# Finding the strain along [0001] under uniaxial stress that gives NbAl10Mo (R-3) its target mean nearest-neighbour distance

We want the strain along [0001] under uniaxial stress at which the mean nearest-neighbour distance of NbAl10Mo (R-3) comes to 2.711 Å, give or take 0.002 Å. Calculations with PET-OMat-S in UPET should tell us. The settings available for runs are -3, -2, -1 and 0 %, and only those.

Starting point: 0 %, which gives 2.737 Å. So far the result is too high. We know that stretching a crystal usually moves its atoms apart, so that points to −2 % as the next setting. It gives 2.710 Å. Close enough to the target of 2.711 Å, so we are done after two runs.